The question was which of 13 crystals of space group Cm that contain sulfur had a formation energy of -0.686 eV/atom, within 0.030 eV/atom. It was answered by PBE+D3(BJ) calculations in GPAW, one candidate after another.

The volume per atom of each candidate was known from earlier calculations and is listed below.

| candidate | volume per atom (Å³) |
|---|---|
| GaIn3S4 | 24.862 |
| W4Se5S3 | 18.908 |
| InBiS3 | 23.601 |
| In6Te2SeS3 | 29.425 |
| HfMoS4 | 18.757 |
| AlInS3 | 20.679 |
| GaIn5Se5S | 27.860 |
| Hf3SnSe3S5 | 23.029 |
| TaWSe2S2 | 19.289 |
| Ga2SeS | 23.187 |
| Ga4SeS3 | 22.527 |
| HfSn2Se4S2 | 24.400 |
| W4TeS7 | 18.408 |

The choice of the next candidate was guided by earlier results for crystals of space group Cm that contain sulfur: in these, a larger volume per atom was mostly found together with a higher formation energy.

1. The search started from GaIn3S4, which gave -0.626 eV/atom.
2. Since the value was too high, InBiS3 was calculated next, as its volume per atom of 23.601 Å³ was smaller. The result was -0.479 eV/atom.
3. Contrary to the rule of thumb, InBiS3 took the value further from the target. The volume per atom alone did not decide the outcome, and the search went on. Being too high, this pointed to a crystal with a smaller volume per atom. The choice was AlInS3, with 20.679 Å³, and it gave -0.869 eV/atom.
4. The straight line through the two latest results met the target at a volume per atom of about 22.050 Å³, and Ga4SeS3, at 22.527 Å³, was the nearest candidate left. It gave -0.682 eV/atom.

The search ended here, since this crystal was the one being looked for.